**Finding the uniaxial strain along z that gives MgTe (wurtzite) a chosen band gap**

Problem: find the uniaxial strain along z for which the calculated band gap of MgTe (wurtzite) lies within 0.01 eV of 2.24 eV. Method: PBEsol, in the unnamed code. Only the following settings are available for runs: 0, +0.6, +1.2, +1.8, +2.4 and +3 %.

The first run, at 0 %, gives 2.39 eV. The result at the extreme setting exceeds the target, which leaves settings on a single side. Of these, +1.8 % is the next to run, and it returns 2.28 eV. Drawing a straight line through the last two results, we expect the target near +2.45 %. We run at +2.4 %, the closest setting available, and obtain 2.24 eV. We have reached the target of 2.24 eV within the tolerance, which ends the search.